### What strain along [001] under uniaxial stress brings NaAg2PS4 (I-42m) to the wanted volume per atom

At which strain along [001] under uniaxial stress does the volume per atom of NaAg2PS4 (I-42m) reach 20.80 Å³, within 0.01 Å³? Calculations with LDA in VASP answer this. Keep in mind that the crystal can be computed at -3.6, -2.4, -1.2 and 0 % only.

A first run is made at 0 %, and it gives 20.92 Å³. It is known that stretching a crystal usually gives it more volume. Since the value so far is too high, this points the search toward -1.2 %, and that setting gives 20.87 Å³. From a straight line through the two latest points, the target should be near -2.9 %. At -2.4 %, the nearest possible setting, we get 20.81 Å³. This is within the tolerance of the target, so the search ends here.